# Which of the elemental crystals has the shear modulus we need

This search covers 10 elemental crystals and looks for a shear modulus of 9.84 GPa within 2.00 GPa, using PBEsol as implemented in Quantum ESPRESSO 7.5 for one candidate after another.

For each candidate, the volume per atom is known from earlier calculations and is given in the following table.

```
candidate,structure,volume per atom (Å³)
Zr,P6/mmm,22.189
Sb,Pm-3m,28.674
Si,diamond,20.037
Co,hcp,10.389
In,I4/mmm,25.477
Se,P3_121,23.996
Ge,diamond,22.803
La,hcp,34.754
Rb,I4/mmm,86.183
Pb,diamond,41.050
```

For elemental crystals, earlier results show a shear modulus that is mostly lower where the volume per atom is larger. We let this guide which candidate to try. Our first calculation is for Ge: 47.99 GPa. Above target, so we go to Pb, whose volume per atom is larger at 41.050 Å³. Result: 8.93 GPa. That is close enough to 9.84 GPa, and this crystal is the one we were after.